Which of the point defects in crystals that contain indium has the wanted defect formation energy

Task: among 11 point defects in crystals that contain indium, find one with a defect formation energy of 8.64 eV, within 0.40 eV. The defect formation energy is calculated one candidate at a time with PBE in the unnamed code.

Candidates and their outward shift of the neighbours, from earlier calculations:

```
candidate    crystal structure                                                      defect  mean outward shift of neighbours (Å)
In2PN                    P-4m2                                 N vacancy, cell of 31 atoms                                  0.07
ScNbInC                 P6_3mc                                Nb vacancy, cell of 31 atoms                                  0.10
Al2Ga3In3N8                 Cm                  In vacancy (site 3 of 3), cell of 31 atoms                                  0.11
Al2GaInO6                   R3                  Al vacancy (site 2 of 2), cell of 39 atoms                                  0.21
InPt5Pb                 P4/mmm                                In vacancy, cell of 27 atoms                                 -0.10
Sc3InN4                   C2/m                  Sc vacancy (site 1 of 4), cell of 31 atoms                                  0.16
In4Se3S3                   R32                          S-on-Se antisite, cell of 30 atoms                                 -0.09
InSb                      Cmcm           Sb-on-In antisite (site 1 of 2), cell of 24 atoms                                  0.02
AlInO3                     R3m                         Al-on-In antisite, cell of 35 atoms                                 -0.19
Al2In2As3P                Fmm2                  As vacancy (site 2 of 2), cell of 39 atoms                                 -0.21
GaInAsP                     Cm  P-on-As antisite (next to 1 Ga and 3 In), cell of 36 atoms                                 -0.06
```

For point defects in crystals that contain indium, a larger outward shift of the neighbours has mostly come with a higher defect formation energy in earlier results, and the choice uses this.

A first run on the Al-on-In antisite in AlInO3 returns a defect formation energy of -3.12 eV. To bring the value up, the next candidate has a larger outward shift of the neighbours: the Al vacancy in Al2GaInO6 (0.21 Å). It returns 11.49 eV. Joining the last two results by a straight line points to an outward shift of the neighbours of roughly 0.13 Å. The In vacancy in Al2Ga3In3N8 lies nearest with 0.11 Å and yields 5.33 eV. A straight line through the last two results puts the target at an outward shift of the neighbours of about 0.16 Å. Closest among those left is the Sc vacancy in Sc3InN4 (0.16 Å), which gives 8.74 eV. Done in four runs: this crystal is the one that was looked for.